The density of Y4Ti2MnCuO12 (P-1) as a function of biaxial strain in the (001) plane

The aim of this series is to determine at which biaxial strain in the (001) plane the density of Y4Ti2MnCuO12 (P-1) reaches 5.57 g/cm³, within 0.01 g/cm³. Calculations with PBE in VASP 6.6.1 are used to answer this. It should be noted that results can be obtained only at -4.5, -3, -1.5 and 0 %.

The initial run was made at 0 % and produced 5.41 g/cm³. It is established that stretching a crystal usually lowers its density. Given that the value so far is too low, the next setting to examine is −1.5 %, and its result is 5.49 g/cm³. On a straight-line estimate through the last two results, the target lies at about −3.0 %. The next run was therefore made at −3 %, the nearest possible setting, and gave 5.57 g/cm³. This lies within the tolerance of the target, and the search is concluded after three runs.